Screening crystals of space group Pm for a target effective hole mass

The question here is which of 12 crystals of space group Pm has an effective hole mass of 2.10 mₑ, within 0.08 mₑ. The effective hole mass is calculated for one candidate at a time with rSCAN in VASP 6.6.1. Before these calculations, the crystal structures had been relaxed with a different method, r2SCAN.

As a starting point, the workflow draws on earlier calculations of the band gap, listed here for every candidate.

```
candidate	band gap (eV)
Zn5HgSe6	1.103
Al2Ga2SbP3	0.820
Mg3Zn2Cd3Se8	1.749
Mg3Zn2Cd3Te8	1.597
Si2GeSnO8	3.087
Zn5HgTe6	1.165
HfW2SnO10	1.955
In8As5P3	0.340
Mg3Zn2Cd3S8	2.398
Si2SnPbO8	1.272
HfWO5	1.843
Zn5HgS6	1.774
```

The choice is guided by earlier results for crystals of space group Pm, where the effective hole mass is mostly larger when the band gap is larger.

1. The search starts with In8As5P3, and the calculation gives 0.07 mₑ.
2. Since the result lies below the target, a crystal with a larger band gap is taken next: HfW2SnO10, at 1.955 eV, which gives 2.10 mₑ.

The result matches the target of 2.10 mₑ within the tolerance, so the search stops with this crystal.